# Finding a wanted density within crystals that contain fluorine

The target was a density of 4.7 g/cm³, within 0.1 g/cm³, among 9 crystals that contain fluorine. Calculations used PBE in VASP 6.6.1, one candidate at a time.

The mean atomic mass of each candidate was already known and is listed below.

```
candidate,structure,mean atomic mass (u)
SnF2,P2_12_12_1,52.24
B3F2,P6_3/mmc,14.09
SiF,rock salt,23.54
BaAg2F6,P1,51.90
LaF5,P4/mmm,38.98
LaF2,CdI2 type,58.97
Ge5F,P6/mmm,63.69
HfOF2,P4/mmm,58.12
As2F,cubic Laves,56.28
```

Among crystals that contain fluorine, a higher mean atomic mass had mostly gone with a higher density in earlier results. The search used this as a guide, within crystals that contain fluorine only.

First, LaF5 was calculated. Its density came out as 3.5 g/cm³. Too low. A higher mean atomic mass was sought, and BaAg2F6, at 51.90 u, gave 4.7 g/cm³. This was the crystal sought, and the search for 4.7 g/cm³ ended after two runs.